Ionisation energy across films that contain calcium

Among 13 films that contain calcium, I searched for one with an ionisation energy of 5.4 eV, within 0.2 eV. The calculations used r2SCAN in VASP 6.6.1, one candidate per run. The geometries come from an earlier relaxation with PBE. That is not the method behind the values here. I looked up the band gap for each candidate in earlier calculations. The table below lists them.

```
candidate	crystal structure	film	band gap (eV)
CaZn2Sb2(10-11)	P-3m1	6.9 Å	0.83
Ca2ClF3(111)	–	13 Å, Cl at the surface	6.01
CaHfTeO2(100)	I4mm	7.6 Å	1.38
Ba2CaMoO6(110)	Fm-3m	6.0 Å	2.81
CaGa2As2(11-20)	R-3m	4.0 Å	1.28
Ca2Zn2SeS3(11-20)	P3m1	4.2 Å	3.16
CaHF(110)	half-Heusler	11.6 Å	4.57
SrCa2F6(110)	–	10 Å, F at the surface	7.27
SrCa2Br2F4(110)	–	10 Å, Br at the surface	4.68
CaMg2Bi2(11-20)	P-3m1	9.6 Å	1.03
CaF2(111)	–	13 Å, F at the surface	7.48
CaO(110)	rock salt	10.2 Å	2.70
CaMnO3(100)	Pnma	8.0 Å	0.44
```

The choice was guided by earlier results for films that contain calcium. In those, a larger band gap mostly came with a higher ionisation energy.

I started with SrCa2F6(110), which gives 8.3 eV. That is too high. So the next candidate has a smaller band gap: Ca2Zn2SeS3(11-20), at 3.16 eV. It gives 5.8 eV. The last two results, on a straight line, reach the target at a band gap near 2.50 eV. Among the candidates left, CaO(110) is nearest with 2.70 eV. It comes out at 3.8 eV. The linear estimate from the last two results points to a band gap near 3.07 eV. The closest remaining candidate is Ba2CaMoO6(110), with 2.81 eV. Its result is 4.9 eV. The short answer is that the search found nothing. In total it took four runs. Based on what we computed and on the search rule, the band gap we need lies between 2.81 eV and 3.16 eV. I went through the candidates we had not tried yet. None of them has a band gap in that range. The best we got was 5.8 eV, for Ca2Zn2SeS3(11-20).